### The ionisation energy of films with (010) faces and the choice of a crystal

The question is which of 12 films with (010) faces has an ionisation energy of 5.39 eV, within 0.10 eV. The ionisation energy is calculated with PBE in GPAW 26.7.0, one candidate at a time. The calculations start from structures relaxed earlier with PBEsol. The following table gives, for each candidate, the band gap obtained in earlier calculations.

```
candidate         crystal structure                     film  band gap (eV)
SiO2(010)                        Cc                   13.1 Å            1.7
Al2GaInS6(010)                   Cm                    3.7 Å            1.5
Sc2Al4Ga3N9(010)                  –  14 Å, Sc at the surface            1.4
Si2CSO(010)                      Cc                    6.2 Å            3.7
GaIn2AsP2(010)                 Imm2                   18.4 Å            0.9
LiBeBO3(010)                    P-1                   11.9 Å            4.6
Si4Ge3SnC2(010)                  Cm                    3.6 Å            0.9
Y2Al4Ga3N9(010)                   –   14 Å, Y at the surface            1.1
AlB3As2P2(010)                   Cm                    8.5 Å            0.4
Al3SbAsP(010)                    Cm                    8.2 Å            1.1
GaAlN2(010)                  Pmc2_1                   16.3 Å            2.4
Sn2S3(010)                     Pnma                    3.8 Å            2.2
```

For films with (010) faces, earlier results show that a larger band gap mostly goes with a higher ionisation energy, and this guides the choice.

The calculation for Al3SbAsP(010), taken first, yields 5.17 eV. The result is too low, which points to a larger band gap. The next candidate is therefore Sc2Al4Ga3N9(010), with a band gap of 1.4 eV, and it gives 3.37 eV. Against expectation from the band gap, the result for Sc2Al4Ga3N9(010) lies further from the target. Further candidates follow. Since the result is too low, Si2CSO(010) is taken next, with its larger band gap of 3.7 eV. It gives 6.18 eV. Since the result is too high, GaAlN2(010) is taken next, with its smaller band gap of 2.4 eV. It gives 5.81 eV. Too high. Moving to a smaller band gap, the next candidate is SiO2(010) (1.7 eV), which gives 6.17 eV. Contrary to the rule of thumb, SiO2(010) lies further from the target, which shows that the band gap does not decide alone. The search continues. Since the result lies above the target, the next candidate should have a smaller band gap. The choice is Al2GaInS6(010) (1.5 eV), giving 5.34 eV. With this value inside the tolerance, the search is complete after six runs.